Our goal is a Young's modulus of 75.8 GPa, within 8.0 GPa, and the candidates are 10 crystals that contain gallium. Each is calculated separately with PBEsol using VASP 6.6.1. From earlier calculations, we know the formation energy of each candidate. The values are collected in the table below.

| candidate | formation energy (eV/atom) |
|---|---|
| Ga2InSbAs2 (Imm2) | −0.183 |
| AlGa2InSb4 (R3m) | −0.087 |
| Al2GaAs2N (I-4m2) | −0.458 |
| AlGaO3 (cubic perovskite) | −1.663 |
| Ga4SbAs3 (P-43m) | −0.239 |
| Mg3GaP (Pm-3m) | −0.015 |
| Ga2Ru (Fddd) | −0.435 |
| Al2GaIn3Sb6 (P31m) | −0.066 |
| Ga5As2P3 (R3m) | −0.360 |
| Ga3BN4 (P-43m) | −0.623 |

Among crystals that contain gallium, a higher formation energy has mostly gone together with a lower Young's modulus in earlier results, and the search uses this to decide which candidate to try. Our first calculation is for Ga3BN4, and it returns a Young's modulus of 343.9 GPa. Being above the target, the result points toward a higher formation energy, so we calculate Mg3GaP (−0.015 eV/atom) and find 52.8 GPa. The linear estimate based on the two most recent results is a formation energy of about −0.063 eV/atom. Al2GaIn3Sb6 comes closest among the remaining crystals, at −0.066 eV/atom, and gives 60.8 GPa. That result is too low, so a crystal with a lower formation energy comes next: AlGa2InSb4, whose formation energy is −0.087 eV/atom. It gives 67.2 GPa. The result falls short of the target. We therefore choose Ga2InSbAs2, with its lower formation energy of −0.183 eV/atom, and the calculation gives 80.0 GPa. This is within the tolerance around the target of 75.8 GPa, so the crystal sought has been found.